### Finding a crystal with a chosen band gap among crystals that contain iodine

Among 11 crystals that contain iodine, I looked for one with a band gap of 0.78 eV, within 0.10 eV. I calculated the band gap with rSCAN in Quantum ESPRESSO 7.5, one candidate at a time. The structures used here had already been relaxed with r2SCAN. I already had the mean atomic mass of each candidate. The list follows.

| candidate | structure | mean atomic mass (u) |
|---|---|---|
| KSrI3 | P4/mbm | 101.5 |
| AuI | zinc blende | 161.9 |
| Rb12IBr10Cl | C2/m | 82.8 |
| CuI | zinc blende | 95.2 |
| AgI | zinc blende | 117.4 |
| Na2PtI6 | Fm-3m | 111.4 |
| KIO3 | P1 | 42.8 |
| RbIO3 | R3m | 52.1 |
| CsAuI3 | I4/mmm | 142.1 |
| KBaI3 | P4/mbm | 111.4 |
| KIO3 | R3m | 42.8 |

In my earlier results for crystals that contain iodine, those with a higher mean atomic mass mostly have a smaller band gap. I used this to guide the choice, but only within crystals that contain iodine. For the first candidate, Rb12IBr10Cl, I obtained 4.31 eV. The value lies above the target, so I went on to AuI, whose mean atomic mass is higher (161.9 u). It gave 0.00 eV. A straight line through the last two results puts the target at a mean atomic mass of about 147.6 u. Of the candidates left, CsAuI3 comes nearest with 142.1 u, and it gave 0.76 eV. This crystal is the one I was looking for, so the search ends here.